Calculations with PET-OMAD-S in UPET are used to find out which biaxial strain in the (100) plane brings the volume per atom of Zn5Se3S2 (I-4m2) to 21.18 Å³, to within 0.02 Å³. No settings other than 0, +0.5, +1 and +1.5 % can be used in the calculations.

The value at 0 %, the first setting tried, is 21.05 Å³.
Because stretching a crystal usually gives it more volume, and the value at this point is too low, it makes sense to move to +0.5 %. This run gave 21.19 Å³.
With this value inside the tolerance, the search is finished.
If the runs are interpolated, the setting for exactly 21.18 Å³ comes out as about +0.464 %.